Setting pressure to obtain a target volume per atom for SnO (Cmc2_1)

Runs with PET-OMat-S+D3(BJ) in UPET were made to find the pressure at which SnO (Cmc2_1) had a volume per atom of 17.158 Å³, within 0.050 Å³. Calculations could be carried out only at 0, 0.5, 1 and 2 GPa.

At 1 GPa, the first run gave 16.473 Å³.

At this point the result was too low. It is known that pressure lowers the volume per atom. The search therefore moved to 0.5 GPa, which gave 16.693 Å³.

A linear estimate from the last two runs put the target at about -0.56 GPa, so the next run was made at the nearest available setting, 0 GPa. It gave 17.177 Å³.

This was within the tolerance of the target, and the search ended after three runs.